We look for the biaxial strain in its plane at which TiTe2 (single layer) has a film height of 3.371 Å, within 0.006 Å. The runs use PBE in GPAW 26.7.0. The available settings are 0, +1.2, +2.4 and +3.6 %. No other settings can be run.

We start at +2.4 %. The result is 3.414 Å. This is too high. One run does not show which way to go, so we try 0 %. It gives 3.493 Å. The linear estimate is about +3.7 %. We use +3.6 %, the nearest setting, and obtain 3.373 Å. The target is met at +3.6 %, with 3.373 Å, after three runs.